Finding the biaxial strain in the (001) plane that gives ZrFe2 (cubic Laves) the wanted volume per atom

The question here is at which biaxial strain in the (001) plane the volume per atom of ZrFe2 (cubic Laves) reaches 14.43 Å³, within 0.01 Å³. Calculations with SevenNet-0 in SevenNet are used to answer it. The available settings are limited to -1.5, -1, -0.5 and 0 %, and no runs are possible between or beyond them.

The first run, at −1.5 %, gives 14.41 Å³. So far the result is too low. It is known that stretching a crystal usually gives it more volume, and this points to −1 % as the next setting. That run gives 14.47 Å³. Since −1.5 % and −1 % are adjacent settings and their results enclose 14.43 Å³ without meeting the tolerance, no setting satisfies the search. The nearest result, 14.41 Å³, belongs to −1.5 %. Linear interpolation between the two results suggests about −1.33 % for 14.43 Å³.